AlGa5N6 (P31m): adjusting the biaxial strain in the (0001) plane to match a given band gap

We want the biaxial strain in the (0001) plane that brings the band gap of AlGa5N6 (P31m) to 2.094 eV, with a tolerance of 0.010 eV. To find it, we run calculations with PBE in VASP at several settings. Only the settings -0.75, 0, +0.75 and +1.5 % are open to us, so we work with these.

At −0.75 %, the first calculation gives 2.128 eV. We began at one end of the range and got a value above the target. The search can only continue in one direction now. Trying +0.75 % gives 2.019 eV. The last two runs define a straight line that meets the target at around −0.28 %. At 0 %, the closest setting, we get 2.090 eV. That is close enough to the target of 2.094 eV, and we can stop.